We determine the strain along [010] under uniaxial stress at which the volume per atom of Si2Ge (Cm) reaches 20.92 Å³ within 0.02 Å³, using PET-OMAD-S calculations in UPET 0.3.1. Runs are available at -2, -1, 0, +1 and +2 % and at no intermediate values.

Initially, at 0 %, the value is 20.82 Å³. Physical reasoning sets the next step: stretching a crystal usually gives it more volume. As the value is too low, the search continues at +2 % and obtains 21.02 Å³. The linear estimate from the last two runs is about +1.0 %. At +1 %, nearest to it, the result is 20.92 Å³. Since this matches the target of 20.92 Å³ within the tolerance, no further runs are needed.